We want the pressure at which the density of states near the Fermi level of Pt (fcc) reaches 1.782 states/eV per atom, within 0.005 states/eV per atom, and we find it with PBEsol calculations in GPAW. The settings we can actually compute are 0, 3, 6 and 12 GPa, and that is the full list.

Our first try is at 12 GPa, and it comes out at 1.681 states/eV per atom. Starting at an end of the range, we get a value that is too low. That leaves one direction to search in. 6 GPa comes next and gives 1.729 states/eV per atom. If we draw a straight line through the last two points, it reaches the target near −0.6 GPa. We run the closest available setting, 0 GPa, and get 1.783 states/eV per atom. We are within the tolerance now, so we can stop. In total it takes three runs.